**Finding the biaxial strain in the (010) plane that gives SiGe5N8 (Pm) the volume per atom we want**

For SiGe5N8 (Pm), we look for the biaxial strain in the (010) plane that brings the volume per atom to 12.07 Å³, within 0.02 Å³. Each run uses PBEsol in GPAW. The settings we can actually compute are -0.75, 0, +0.75 and +1.5 %, and that is the full list.

Our first try is at 0 %, and it comes out at 12.20 Å³. Right now we are too high. Here the physics helps: stretching a crystal usually gives it more volume. That points us to −0.75 %, which gives 12.07 Å³. That falls inside the tolerance around the target, and we are done after two runs.